The question is at which biaxial strain in the (0001) plane the volume per atom of LuYO3 (P3m1) reaches 12.70 Å³, within 0.02 Å³. I answered it with PBEsol calculations in VASP. Calculations can only be done at -1, 0, +1 and +2 %.

Starting at −1 %, the result is 12.60 Å³. So far the value is too low. The next setting follows from the fact that stretching a crystal usually gives it more volume, which points to 0 %. Its result is 12.71 Å³. This is close enough to 12.70 Å³, and the search ends after two runs. Interpolated, the exact target of 12.70 Å³ corresponds to about −0.09 %.